An ionisation energy of 2.95 eV, to within 0.10 eV, is wanted from among 10 films that contain calcium. The ionisation energy is worked out in VASP 6.6.1 with PBEsol, one crystal at a time.

The table lists the band gap for each candidate, taken from earlier calculations.

\begin{tabular}{lrrr}
\hline
candidate & crystal structure & film & band gap (eV) \\
\hline
CaMgO4(001) & P2\_1/c & 10.3 Å & 3.1 \\
CaCdAsBr(11-20) & P-6m2 & 9.6 Å & 1.5 \\
CaAlInO4(11-20) & R3m & 6.8 Å & 2.1 \\
SrCa3O4(11-20) & R-3m & 5.2 Å & 1.4 \\
CaLi2SiO4(100) & I-42m & 7.5 Å & 3.7 \\
CaPbF4(010) & P2\_1/m & 5.6 Å & 4.6 \\
CaLaAlO4(100) & I4mm & 7.4 Å & 3.2 \\
Ba2CaB2O6(100) & C2/m & 12.6 Å & 3.1 \\
CaSc2ZrO6(010) & P2\_1/c & 5.1 Å & 3.4 \\
Ca3SnH2(110) & Cmcm & 20.7 Å & 0.2 \\
\hline
\end{tabular}

Earlier results suggest a rule for films that contain calcium. Those with a larger band gap mostly show a higher ionisation energy, and the next candidate is picked accordingly. CaLi2SiO4(100) is calculated first and gives 6.95 eV. Since the value is too high, Ca3SnH2(110) is chosen for its smaller band gap of 0.2 eV. Its result is 2.92 eV. The crystal matches the target of 2.95 eV, so no further crystals need checking.